Finding a target effective electron mass within crystals that contain calcium

The search covers 9 crystals that contain calcium. Goal: an effective electron mass of 0.401 mₑ, within 0.020 mₑ. Each candidate is run separately with PBEsol in VASP. Known from earlier calculations, the band gap values of the candidates are as follows.

```
candidate           band gap (eV)
CaMgSnO4 (I4mm)              2.07
Ca2MgS3 (Cc)                 3.42
CaZrTiPbO6 (F-43m)           2.50
CaBr2 (rutile)               4.35
BaCaTi2O6 (Cmcm)             1.93
Ca2SnPbO6 (I4/m)             0.88
CaCdF4 (P4/mmm)              4.10
Ca2TiPbO6 (P4/mmm)           0.36
SrCa3O4 (R-3m)               3.31
```

Earlier results for crystals that contain calcium show that a larger band gap mostly goes with a larger effective electron mass. This guides the choice. Starting with CaBr2 gives 0.781 mₑ. The last result is above the target, so the search moves to a smaller band gap. BaCaTi2O6, with 1.93 eV, gives 0.606 mₑ. Too high. A crystal with a smaller band gap comes next: Ca2TiPbO6, at 0.36 eV. It gives 0.222 mₑ. The last two points suggest, on a straight line, a band gap of about 1.09 eV. With 0.88 eV, Ca2SnPbO6 is the closest remaining choice, giving 0.240 mₑ. The search ends without a match. Judging by the results so far and the rule behind the search, the wanted crystal should have a band gap between 0.88 eV and 1.93 eV. None of the untried candidates falls in that range. The closest result was that of Ca2SnPbO6, at 0.240 mₑ.